This section looks for the share of N replaced by S at which the lattice parameter c of TaNbVN3 (P-6) comes to 2.8166 Å (to within 0.0040 Å). The calculations use PBEsol in the unnamed code. Runs are possible at 0, 5.56, 11.11 and 16.67 % and at no other settings.

The first run, at 0 %, gives 2.8077 Å. With the first run already at an end of the range and its value too low, there was just one direction left to go. Moving that way to 5.56 % gave 2.8288 Å. No available setting meets the tolerance. The neighbouring settings 0 % and 5.56 % give results on either side of 2.8166 Å, and the closest is 0 %, at 2.8077 Å. Interpolating linearly between them, the target would be reached at roughly 2.3 %.